Target: maximum zone-centre phonon frequency without LO shift of GeSe (single layer) equal to 239.0 cm⁻¹ (tolerance 0.5 cm⁻¹). Varied: biaxial strain in its plane. Method: PBEsol, GPAW 26.7.0. The data set contains runs at -2, -1, 0, +1 and +2 % and at no other settings.

At +1 %, the first calculation yields 240.6 cm⁻¹. Since the result exceeds the target and one run cannot show the trend, −1 % is tried next. Result: 235.0 cm⁻¹.

A linear estimate based on the last two runs gives +0.4 %. The closest available setting is 0 %. It yields 238.0 cm⁻¹. The target 239.0 cm⁻¹ is bracketed but not met. The results for 0 % and +1 %, two neighbouring settings, both miss the tolerance. 0 % is the closer of the two, with 238.0 cm⁻¹. A linear fit through both results meets 239.0 cm⁻¹ at about +0.4 %.